Selecting from crystals that contain aluminium by effective electron mass

Among 16 crystals that contain aluminium, one with an effective electron mass within 0.02 mₑ of 0.12 mₑ is sought. Calculations with r2SCAN in VASP are run for one candidate at a time. Before these calculations, the crystal structures had been relaxed with PBEsol.

The table below lists the minimum direct gap of each candidate, taken from earlier calculations.

| candidate | minimum direct gap (eV) |
|---|---|
| MgAlInO4 (R3m) | 3.524 |
| AlSnBrN2 (I-4m2) | 0.893 |
| ScAl2BiO6 (P4/mmm) | 3.098 |
| YAl2GaN4 (Pmm2) | 1.214 |
| Al3As2P (P3m1) | 2.707 |
| Al2GaBN4 (Pm) | 4.213 |
| AlInP2 (R3m) | 2.159 |
| Sc2Al2InN5 (R-3m) | 2.144 |
| Al5GaN6 (P3m1) | 4.000 |
| Al3In2BN6 (Cm) | 1.998 |
| Al3P2N (P3m1) | 0.501 |
| Al2PbS4 (Cccm) | 3.095 |
| AlGaInAs3 (Cm) | 1.071 |
| Al6GaInN8 (Pm) | 2.996 |
| AlGa4As3P2 (R3m) | 1.369 |
| AlGa2BN4 (Cm) | 3.240 |

The choice of candidates follows a pattern seen in earlier results for crystals that contain aluminium: a larger minimum direct gap mostly comes with a larger effective electron mass. For Al6GaInN8, the first candidate, the result is 0.29 mₑ. The result exceeds the target. Moving to a smaller minimum direct gap, the next candidate is Al3In2BN6 (1.998 eV), which gives 0.27 mₑ. That is too high, so a crystal with a smaller minimum direct gap comes next: AlSnBrN2, with 0.893 eV. It gives 0.13 mₑ. Here the search is complete. This is the crystal that matches 0.12 mₑ.